### Search over the strain along [11-20] under uniaxial stress for a desired lattice thermal conductivity at 300 K of MgGeN2 (R-3m)

For MgGeN2 (R-3m), the aim is a lattice thermal conductivity at 300 K of 20.8 W/(m K) within 0.1 W/(m K). The strain along [11-20] under uniaxial stress is varied, and each setting is calculated with PET-OMAD-S in UPET. Only the settings -1, -0.5, 0, +0.5 and +1 % were available for the runs.

We begin at 0 %, which yields 20.1 W/(m K). Because the value lies below the target and the direction is not yet known, we add a run at -1 %. It yields 21.3 W/(m K). Drawing a straight line through the two most recent points gives roughly -0.58 % for the target. The closest setting we can use is -0.5 %, and it yields 20.8 W/(m K). The search is therefore complete after three runs.